The task was to set the biaxial strain in the (001) plane so that TiAg (P4/nmm) had a product of resistivity and mean free path of 15.893 ×10⁻¹⁶ Ω m², within 0.200 ×10⁻¹⁶ Ω m². Calculations with PBEsol in VASP answered it. The available settings were -1.5, 0, +1.5 and +3 %. No others could be used.

First we tried 0 %. That gave 17.009 ×10⁻¹⁶ Ω m². That was too high. One run did not show which way to go, so we tried +3 %. It gave 19.834 ×10⁻¹⁶ Ω m². A linear estimate put the target at about -1.2 %. The next run used -1.5 %, the nearest setting. Result: 15.890 ×10⁻¹⁶ Ω m². The result was close enough to the target of 15.893 ×10⁻¹⁶ Ω m². The search ended after three runs.